The task is to find, among 13 crystals that contain gallium, one with a density of 5.4 g/cm³ (within 0.2 g/cm³). Candidates are calculated one by one using PBE in the unnamed plane-wave code.

For guidance, here is the known mean atomic mass of each candidate.

| candidate | structure | mean atomic mass (u) |
|---|---|---|
| ScGa3P2 | P4/mmm | 52.7 |
| AlGa5N6 | P4/mmm | 38.3 |
| Ga3In2As3 | P3m1 | 82.9 |
| GaSe4 | P4/mcc | 77.1 |
| Na2GaOsC6N6 | Fm-3m | 28.9 |
| ScGa2AsP2 | P6/mmm | 53.5 |
| GaIr3 | Cmmm | 161.6 |
| Al5GaN6 | P-3m1 | 24.1 |
| AlGa5As6 | P31m | 68.8 |
| Ga4As3N | Cmmm | 64.7 |
| GaAs3 | P6_3/mmc | 73.6 |
| GaIn3SbN | Cmmm | 91.7 |
| Al2Ga | antifluorite | 41.2 |

The choice is guided by earlier results for crystals that contain gallium. There, crystals with a higher mean atomic mass mostly had a higher density. We start with Al2Ga and get 3.5 g/cm³. The last result sits below the target. Next comes ScGa2AsP2, with its higher mean atomic mass of 53.5 u, and it gives 2.7 g/cm³. ScGa2AsP2 went the wrong way, which shows that the mean atomic mass alone does not settle it. Since the result is too low, we turn to GaSe4, which has a higher mean atomic mass (77.1 u). It gives 5.4 g/cm³. Found it after three runs. The search ends.